For GaNi2Sb (Pmn2_1), the biaxial strain in the (001) plane is sought at which its mean nearest-neighbour distance comes to 2.431 Å, within 0.002 Å, by means of PBEsol calculations performed with VASP. Calculations are available only at 0, +1.2, +2.4 and +3.6 %, so the answer can be given only in terms of these settings.

At 0 %, the initial run produces 2.421 Å.

It is established that stretching a crystal usually moves its atoms apart. As the value found up to this point is too low, the search continued at +2.4 %, where the calculation gave 2.443 Å.

From a straight line through the last two results, the target should be reached at about +1.1 %, and the run at the nearest available setting, +1.2 %, yields 2.431 Å.

This falls within the tolerance around the target of 2.431 Å, so the search closes after three runs.

The complete sequence of runs set out above is given in the table below, from the first calculation to the last.

```
strain (%)	mean nearest-neighbour distance (Å)
0	2.421
2.4	2.443
1.2	2.431
```